# Tuning the lattice parameter a of CdTe (zinc blende) by share of Te replaced by Se

Goal: find the share of Te replaced by Se at which CdTe (zinc blende) has a lattice parameter a of 6.35 Å, within 0.02 Å. We use PBE calculations in VASP. Values are available at 0, 25, 50, 75 and 100 %. Other settings have no entries.

At 0 %, the first run gives 6.62 Å.

The first run used a setting at one end of the range. Its result was too high. Only settings on one side are left. The next run uses 25 % and gives 6.52 Å.

A linear estimate from the last two runs gives about 67 %. We run at the nearest setting, 75 %, and get 6.31 Å.

The runs at 25 % and 75 % are on either side of the target. A run at 50 % in between gives 6.41 Å.

There is no setting within the tolerance. The target, 6.35 Å, lies between the results for 50 % and 75 %. No other setting falls between these two. Of the two, 75 % is closer, with 6.31 Å. A linear estimate for the target is about 65 %.